We look for the strain along [111] under uniaxial stress at which the maximum zone-centre phonon frequency without LO shift of CoSi2 (fluorite) reaches 347.2 cm⁻¹ within 0.3 cm⁻¹, and answer this with LDA calculations in CP2K. Calculations are possible at -1.2, 0, +1.2 and +2.4 % and at no intermediate or further settings.

We start at 0 % and obtain 347.9 cm⁻¹.

The result exceeds the target, but one run alone does not indicate the direction. A second run at +1.2 % gives 347.2 cm⁻¹. The value falls within the tolerance, and the search concludes here.